Which share of Ga replaced by Mg gives the maximum gap near the Fermi level we want for GaP (zinc blende)

We want the share of Ga replaced by Mg at which GaP (zinc blende) has a maximum gap near the Fermi level of 1.56 eV, to within 0.02 eV. To find it we run PBEsol in SIESTA at several settings. Before these calculations, all structures had been relaxed with PBE. The setup allows runs at 0, 6.25, 12.5 and 25 % and at nothing in between.

Our first setting is 12.5 %. It gives 1.32 eV. Too low, but one point says nothing about the direction. A second run at 6.25 % gives 1.49 eV. Going further in the same direction, we run at 0 % and obtain 1.55 eV. That is within the tolerance, so the search ends here.